For AlGaIn6S8 (Amm2), the biaxial strain in the (010) plane is changed until the density is 4.249 g/cm³, within 0.009 g/cm³. All runs are done with r2SCAN in GPAW. Only the values -2.4, -1.2, 0, +1.2 and +2.4 % can be sampled in the calculations.

The starting point is 0 %. It gives 4.223 g/cm³. The value so far is too low. We know that stretching a crystal usually lowers its density. The next run therefore used -2.4 %. It gave 4.304 g/cm³.

A linear estimate from the last two runs puts the target near -0.8 %. The closest setting is -1.2 %. It gives 4.266 g/cm³. We found no setting that fits. -1.2 % and 0 % are neighbouring settings, and their results bracket the target of 4.249 g/cm³. Both fall outside the tolerance. -1.2 % gives the closest value, 4.266 g/cm³. A straight line between the two results meets the target at about -0.7 %.